Setting the electron affinity of GeSe (single layer) by adjustment of the strain along a shortest lattice vector under uniaxial stress

For GeSe (single layer), the aim is an electron affinity of 3.534 eV, within 0.008 eV, and the quantity to be varied is the strain along a shortest lattice vector under uniaxial stress. The calculations were carried out at the WC level in PySCF. The calculations start from structures that had been relaxed with PBEsol. Calculations are, however, available only at 0, +0.8, +1.6 and +2.4 %, so the answer must be drawn from these settings alone.

The first run, at +2.4 %, gives 3.600 eV. +1.6 % is taken next, because the first run, made at the outermost setting, returned a value that was too high and so left only one direction open. The value at +1.6 % is 3.533 eV. As this is within the tolerance of the target, the search is complete, having required two runs in all.